## Screening of crystals of two elements for a target mean nearest-neighbour distance

The objective was a mean nearest-neighbour distance of 2.5919 Å, within 0.0300 Å, from one of 11 crystals of two elements. Candidates were calculated one after another in VASP with r2SCAN+rVV10.

The mean atomic mass of each candidate was already known and is listed below.

```
candidate    structure  mean atomic mass (u)
ScNi2      cubic Laves                 54.11
MgTe          wurtzite                 75.95
Ag2F         CdI2 type                 78.25
SnP          rock salt                 74.84
Si5C3            P-43m                 22.06
NbMo2        CdI2 type                 94.94
ZnCu3       Cu3Au type                 64.00
ScN           P6_3/mmc                 29.48
GePb              P3m1                139.91
Cu3Pd       Cu3Au type                 74.26
GeTe              Pnma                100.11
```

The candidates were ordered using a trend found in earlier results for crystals of two elements: those with a higher mean atomic mass mostly had a larger mean nearest-neighbour distance. Run one was done for SnP and gave 2.7683 Å. With the result too high, the search moved to a lower mean atomic mass: ScNi2 (54.11 u), which gave 2.5553 Å. Drawing a straight line through the last two points gave a mean atomic mass of about 57.67 u. ZnCu3, with 64.00 u, was nearest among those left and yielded 2.5580 Å. To bring the value up, a higher mean atomic mass was needed. Cu3Pd, at 74.26 u, was calculated and returned 2.5920 Å. The result met the target of 2.5919 Å within the tolerance, so this was the crystal being sought.